Screening crystals of space group P-4m2 for a target formation energy

The question is which of 12 crystals of space group P-4m2 has a formation energy of -0.7226 eV/atom, within 0.0200 eV/atom. The formation energy is calculated for one candidate at a time, with SCAN+rVV10 in VASP 6.6.1. The mean nearest-neighbour distance of every candidate is known from earlier calculations. It is shown below.

\begin{tabular}{lr}
\hline
candidate & mean nearest-neighbour distance (Å) \\
\hline
LiIn3Sb2Te2 & 2.776 \\
Al3CuP2Se2 & 2.373 \\
MgZn3Se4 & 2.460 \\
KIn3Sb2Te2 & 2.886 \\
Pb2SeS & 2.863 \\
In3AuSb2Te2 & 2.760 \\
In2BiSb & 2.850 \\
Zn3HgSe4 & 2.469 \\
In3AgSb2Te2 & 2.785 \\
GaBN2 & 1.703 \\
In2BiAs & 2.725 \\
NaIn3Sb2Te2 & 2.838 \\
\hline
\end{tabular}

We use a rule from earlier results for crystals of space group P-4m2. In these crystals, the formation energy mostly rises with the mean nearest-neighbour distance. So a larger mean nearest-neighbour distance points to a higher formation energy.

The first crystal tried is LiIn3Sb2Te2. The result is -0.4141 eV/atom. The value is too high. We therefore choose a crystal with a smaller mean nearest-neighbour distance. That crystal is Al3CuP2Se2, with 2.373 Å. It gives -0.7207 eV/atom. This is within the tolerance of the target. This crystal is the one we were looking for.